## Searching crystals of space group P4/mbm for a chosen volume per atom

Which of 11 crystals of space group P4/mbm has a volume per atom of 13.5 Å³, within 0.7 Å³? We calculate the volume per atom with PBEsol in VASP 6.6.1, one candidate at a time. Below we list the mean atomic mass of the candidates, known beforehand.

| candidate | mean atomic mass (u) |
|---|---|
| YB2C2 | 27 |
| RbAsTe2 | 104 |
| Sr2NbRuO6 | 47 |
| Hf3Ge2 | 136 |
| ScB2C2 | 18 |
| Nb2MnB2 | 52 |
| Ga2Mo3 | 85 |
| NaAsTe2 | 88 |
| MnFeB | 41 |
| LaB2C2 | 37 |
| Gd2MgGe2 | 97 |

Earlier results on crystals of space group P4/mbm point to a trend: where the mean atomic mass is higher, the volume per atom is mostly larger. This trend guides the choice.

1. The first candidate is Gd2MgGe2. It gives 22.2 Å³.
2. Since the value lies above the target, we move to a lower mean atomic mass and take Nb2MnB2, at 52 u. It yields 11.0 Å³.
3. Too low. A higher mean atomic mass should help, so we try Ga2Mo3 (85 u) and get 14.9 Å³.

With a target of 13.5 Å³, the results and the search rule bound the mean atomic mass below by 52 u and above by 85 u. No untried candidate lies within these bounds, so the search stops after three runs without a result. The closest result is that of Ga2Mo3, 14.9 Å³.